**Finding the share of Ge replaced by Si that gives GeO2 (rutile) a set Young's modulus**

At which share of Ge replaced by Si would the Young's modulus of GeO2 (rutile) come to 325 GPa, within 8 GPa? We answered this with PET-OMAD-S runs in UPET 0.3.1. The available runs covered 0, 25, 50, 75 and 100 % and no other settings.

The search began at 50 %, with a result of 394 GPa. As the value was too high and the direction unclear, we made a second run at 0 %. The result was 325 GPa. At 0 %, with 325 GPa, the target of 325 GPa was met. The search took two runs.